Which of 11 crystals of space group P3m1 has an elastic constant C44 of 84.39 GPa within 3.00 GPa? The elastic constant C44 is calculated with PET-OMAD-S in UPET, one candidate at a time.

The mean nearest-neighbour distance of each candidate, known from earlier calculations, is listed below.

```
candidate,mean nearest-neighbour distance (Å)
Ge11Sn,2.477
Zn7CdTe2S6,2.366
VSi3C4,1.894
ZrHfNbN3,2.218
Al2Ga4PN5,1.956
Al2BSb2As,2.364
AlIn3N4,2.052
In6Sb4AsP,2.705
Ga2InBiAs2,2.519
AlGaInSb3,2.686
MoSi4C5,1.899
```

Previous results for crystals of space group P3m1 link a larger mean nearest-neighbour distance mostly to a lower elastic constant C44, and the choice is based on this. The search begins with Al2BSb2As, with an elastic constant C44 of 30.20 GPa. This is too low, so a crystal with a smaller mean nearest-neighbour distance follows: AlIn3N4 (2.052 Å), which gives 47.65 GPa. Being too low, the result calls for a smaller mean nearest-neighbour distance. VSi3C4, with 1.894 Å, gives 86.17 GPa. This is the crystal sought, and the search ends.